# Finding the thickness of a film with (11-20) faces that gives WMo2C3 (P-6m2) a chosen mean nearest-neighbour distance

This part searches for a value of the thickness of a film with (11-20) faces that brings the mean nearest-neighbour distance of WMo2C3 (P-6m2) to 2.075 Å. Results within 0.002 Å count as a match. The method is PET-OMat-S, and the program is UPET. Runs are possible only at the following settings: 4.3, 5.8, 7.2 and 8.6 Å.

I started at 5.8 Å. This gives 2.084 Å.

The result is above the target. With only one run, the direction is not yet known. A second run at 4.3 Å gives 2.076 Å.

The result matches 2.075 Å within the tolerance. So the search stops after two runs.